A minimum optical phonon frequency of 28 cm⁻¹, within 3 cm⁻¹, is wanted from one of 13 crystals of space group P3m1. Calculations with PET-OMat-S in UPET test the candidates one after another. We already know the bulk moduli from earlier calculations. They are:

| candidate | bulk modulus (GPa) |
|---|---|
| Cd6TeS5 | 48.8 |
| TaMoN2 | 243.7 |
| InSbAsN | 60.0 |
| Mg6TeS5 | 49.6 |
| TaNb3Mo2C3 | 231.4 |
| HfNbWC3 | 286.1 |
| MgCd2Te3 | 35.2 |
| ZrHf4NbN6 | 253.3 |
| ZrCrMo4N6 | 287.7 |
| TiMoSi | 137.7 |
| Al2Co5Cu | 154.2 |
| Co4NiRh | 181.0 |
| Zn6TeSe4S | 54.1 |

Earlier results on crystals of space group P3m1 show bulk modulus and minimum optical phonon frequency rising together in most cases. So a higher bulk modulus points to a higher minimum optical phonon frequency.

TaNb3Mo2C3 is tried first. Its minimum optical phonon frequency is 51 cm⁻¹. We need to come down, so we choose Co4NiRh, whose bulk modulus is lower, at 181.0 GPa. This gives 71 cm⁻¹. The result for Co4NiRh went the wrong way. The bulk modulus does not fully control the result. The search continues. We need to come down, so we choose InSbAsN, whose bulk modulus is lower, at 60.0 GPa. This gives 58 cm⁻¹. The result exceeds the target, so a lower bulk modulus is needed. MgCd2Te3 has 35.2 GPa and gives 26 cm⁻¹. This crystal fits. No further candidate is needed.